Among 11 crystals that contain germanium, one with a band gap of 3.492 eV, within 0.200 eV, is wanted. The calculations are done with mBJ in VASP, candidate by candidate. For the structure relaxation, LDA was used, which is not the method behind the values shown here. Before the search begins, the mean atomic mass is known for every candidate. The table lists these values.

| candidate | mean atomic mass (u) |
|---|---|
| ScTaGe2O6 (Fm-3m) | 46.7 |
| Si3GeSe4S4 (P1) | 50.1 |
| SiGeSn2O8 (C2/m) | 38.8 |
| Ge2SiN4 (Pm) | 32.8 |
| GeTe2 (P3_221) | 109.3 |
| GeO2 (P3_221) | 34.9 |
| Hg2GeSe4 (I-4) | 112.8 |
| GeO2 (rutile) | 34.9 |
| Zr2SiGeO8 (C2/m) | 34.3 |
| SiGeSnO6 (P2) | 35.0 |
| Si3GeO8 (Immm) | 23.7 |

In earlier results for crystals that contain germanium, the mean atomic mass and the band gap mostly move in opposite directions, so a higher mean atomic mass points to a smaller band gap. This guides the choice.

The search starts with Si3GeSe4S4, which gives 2.432 eV. Too low. The next choice is Ge2SiN4, with a lower mean atomic mass of 32.8 u, and it yields 4.297 eV. The linear estimate from the last two results is a mean atomic mass of about 40.3 u. The closest remaining candidate is SiGeSn2O8, with 38.8 u, and it yields 3.361 eV. Since this is close enough to 3.492 eV, we have found the crystal and stop here after three runs.